# Finding the strain along [111] under uniaxial stress that gives TiNiSi (half-Heusler) a chosen volume per atom

PET-MAD-S 1.6 calculations in UPET are used to find the strain along [111] under uniaxial stress at which the volume per atom of TiNiSi (half-Heusler) equals 14.18 Å³ to within 0.01 Å³. Runs are available at -0.8, 0, +0.8 and +1.6 % and at no other settings.

A first calculation at 0 % returns 14.12 Å³. The value obtained so far is too low. Since stretching a crystal usually gives it more volume, the next run uses +1.6 %, which gives 14.24 Å³. Fitting a straight line through the last two runs, we expect the target near +0.80 %. The closest setting available is +0.8 %, and there the result is 14.18 Å³. The result is close enough to the target of 14.18 Å³, and no further runs are needed.